The search is for one of 15 crystals that contain strontium with a maximum zone-centre phonon frequency without LO shift of 642.93 cm⁻¹, give or take 20.00 cm⁻¹. Each candidate is calculated in turn with PBEsol in VASP.

Earlier calculations already give the mean nearest-neighbour distance of each candidate, as listed below.

```
candidate     structure  mean nearest-neighbour distance (Å)
SrCaPBr          P4/mmm                               2.9272
SrHfCO             P3m1                               2.1312
SrTiSnPbO6         P4mm                               2.0970
SrHfO3             P4mm                               2.1850
SrZn2N2           P-3m1                               2.2198
SrCo2       cubic Laves                               2.7379
SrCa2AsN         P4/mmm                               2.5940
SrBiAsO6           P312                               1.9683
Sr2ZrPbO6        P4/mmm                               2.2456
SrZrO3           I4/mcm                               2.1871
SrAl2Bi2       P6_3/mmc                               2.8251
SrPbF4           P4/mmm                               2.5121
SrMgAgN           F-43m                               2.8886
Sr2Pb              Pnma                               3.3760
Sr2ZrSnO6         Fm-3m                               2.2124
```

Past results for crystals that contain strontium point the way, since a larger mean nearest-neighbour distance in these crystals has mostly come with a lower maximum zone-centre phonon frequency without LO shift.

1. First up is Sr2Pb, and its maximum zone-centre phonon frequency without LO shift is 132.09 cm⁻¹.
2. That falls short of the target, which points to a smaller mean nearest-neighbour distance. The choice is SrPbF4, with a mean nearest-neighbour distance of 2.5121 Å, and it comes out at 340.03 cm⁻¹.
3. The result is below the target, so we turn to a crystal with a smaller mean nearest-neighbour distance, namely SrBiAsO6 (1.9683 Å), which gives 643.41 cm⁻¹.

So this is the crystal we set out to find, and it took three runs to get there.